**Which strain along [001] under uniaxial stress gives HfTiV2N4 (Pmm2) the wanted uniaxial stress**

Finding the strain along [001] under uniaxial stress at which the uniaxial stress of HfTiV2N4 (Pmm2) is 3.484 GPa, within 0.700 GPa, took several r2SCAN calculations in VASP 6.6.1, which I describe below. I should add that I can only run the calculations at -1.6, -0.8, +0.8 and +1.6 % and at nothing in between.

At +1.6 %, the first calculation came out at 6.342 GPa.

Since the value was too high and more stretching needs more tensile stress, the sensible next step was +0.8 %. It gave 3.259 GPa.

Since this lies within the tolerance, the search was complete after two runs.

Exactly 3.484 GPa would lie at about +0.858 %, going by an interpolation between the runs.